We want the strain along [100] under uniaxial stress at which Ba2RuSnO6 (P4/mmm) has a volume per atom of 13.94 Å³. A deviation of up to 0.02 Å³ is acceptable. The calculations use PBE in VASP 6.6.1. Runs are available only at -2, -1, 0, +1 and +2 %.

At 0 %, the first run yields 14.08 Å³.

So far the value is too high. We know that stretching a crystal usually gives it more volume. The search therefore moves to −2 %. The result is 13.93 Å³. That result is close enough to the target of 13.94 Å³. The search stops here.